Which of 16 crystals that contain tantalum has a density of 9.42 g/cm³, within a tolerance of 0.30 g/cm³? To answer this, the density is computed for each candidate in turn with PET-MAD-S 1.6 in UPET. Each candidate's mean atomic mass has been determined previously and is shown below.

| candidate | mean atomic mass (u) |
|---|---|
| TiTaAl2 (Amm2) | 70.7 |
| Sc2Ta2Al3 (P6/mmm) | 76.1 |
| TiTa2C3 (Immm) | 74.3 |
| Ti3TaZn2Si2 (C2/m) | 63.9 |
| TaNbAsN (Cm) | 90.7 |
| TaWO4 (Cmmm) | 71.5 |
| TaNbCN (Imm2) | 75.0 |
| SrTa3C6 (R3m) | 70.3 |
| Hf2TaNbC4 (Cmmm) | 84.9 |
| TaSi4C5 (P3m1) | 35.3 |
| HfTaN2 (P4/nmm) | 96.9 |
| ZrTaCN (R3m) | 74.5 |
| Ta2VCN2 (Amm2) | 75.5 |
| Ta4MoC5 (R-3m) | 88.0 |
| Ti4TaC5 (R-3m) | 43.2 |
| TaBO4 (I4_1/amd) | 42.6 |

Earlier results for crystals that contain tantalum show that those with a higher mean atomic mass mostly have a higher density, and this tendency guides the choice of candidates. The first candidate is Hf2TaNbC4, and its density comes out at 12.02 g/cm³. As the result is too high, SrTa3C6 is chosen next, its mean atomic mass of 70.3 u being lower. It produces 9.39 g/cm³. Accordingly, this is the crystal sought, and no further candidates need to be examined.